The target is a density of 7.54 g/cm³ for BaPd2Sb2 (P4/mmm), with a tolerance of 0.01 g/cm³. The setting varied is the biaxial strain in the (001) plane. Each run uses r2SCAN in VASP. The set of possible settings was limited to -2, -1, 0, +1 and +2 %.

The first run, at 0 %, gives 7.61 g/cm³. The result so far is too high. It is known that stretching a crystal usually lowers its density. The next run therefore uses +1 %. It gives 7.54 g/cm³. The tolerance is met, and the search stops after two runs.